**Search for a target Young's modulus among crystals that contain yttrium**

The aim is to find which of 9 crystals that contain yttrium has a Young's modulus of 53.7 GPa, within 10.0 GPa. The Young's modulus is calculated with PET-MAD-S 1.6 in UPET 0.3.1, one candidate at a time. The following table summarizes the formation energy of the candidates, as obtained in earlier calculations.

| candidate | formation energy (eV/atom) |
|---|---|
| Y3GaP4 (Pm-3m) | -1.30 |
| YSc2As3 (P4/mmm) | -1.65 |
| YMgAg (P6_3/mmc) | -0.21 |
| YSc3AlN5 (R3m) | -1.94 |
| YGaN2 (P-4m2) | -1.01 |
| Y2ScInN4 (I-4m2) | -1.51 |
| YSc2N3 (P-3m1) | -2.10 |
| YSc4GaN6 (Cmmm) | -1.76 |
| YScAg2S4 (Cmm2) | -1.51 |

Earlier results for crystals that contain yttrium indicate that the formation energy and the Young's modulus mostly move in opposite directions. Candidates with a higher formation energy are therefore expected to have a lower Young's modulus. Starting with YGaN2, the search obtains a Young's modulus of 116.5 GPa. Because the last result is too high, the search moves to a crystal with a higher formation energy, namely YMgAg (-0.21 eV/atom). The result is 49.5 GPa. This is close enough to the target of 53.7 GPa, and the search among the crystals ends here.